Question: which of the 10 crystals that contain selenium reaches a band gap of 2.2 eV, within 0.1 eV? It is answered by calculating one candidate at a time with GLLB-SC in GPAW. All structures come from an earlier relaxation with PBEsol, a different method. The table gives the known mean atomic mass of the candidates:

```
candidate     structure  mean atomic mass (u)
ZnCd2HgSe4        P-4m2                100.83
Cd4Pb2Te3Se3       P3m1                123.65
Mg3CdSe3S           R3m                 56.79
In2CdSe4           Ama2                 93.99
Zn3CdSe3S           R3m                 72.19
Sr2SeS           P4/mmm                 71.57
ZnCd3SeS3            Cm                 72.22
Pb3SeS2          I4/mmm                127.45
Zn5TeSe2S2         Imm2                 67.66
Sn2SeS3            Ima2                 68.76
```

Guide for the choice: in earlier results for crystals that contain selenium, the band gap is mostly smaller where the mean atomic mass is higher.

1. The search begins with Mg3CdSe3S, which gives 3.9 eV.
2. Too high. Next is In2CdSe4, chosen for its higher mean atomic mass of 93.99 u, and it gives 1.3 eV.
3. To bring the value up, ZnCd3SeS3 is taken next, since its mean atomic mass is lower (72.22 u). The result is 2.2 eV.

Match found. The search is complete after three runs.